**Pressure needed for a chosen lattice parameter c in AlInCu2O4 (P-3m1)**

We look for the pressure at which AlInCu2O4 (P-3m1) has a lattice parameter c of 11.596 Å. A deviation of up to 0.002 Å is accepted. Each run is a SevenNet-l3i5+D3(BJ) calculation with SevenNet. Runs are only possible at 0, 1.5, 3 and 4.5 GPa.

Starting point: 0 GPa. This gives 11.619 Å. The search stands at a value that is too high. It is known that pressure usually shortens the lattice parameters. Following that, the next setting is 1.5 GPa. It gives 11.607 Å. Drawing a straight line through the last two results gives about 2.9 GPa. The next run is at 3 GPa, the nearest option. The result is 11.595 Å. The result falls within the tolerance. The search is done, with three runs in total.

This table gathers all runs described so far. Each row is one run, in order.

| pressure (GPa) | c (Å) |
|---|---|
| 0 | 11.619 |
| 1.5 | 11.607 |
| 3 | 11.595 |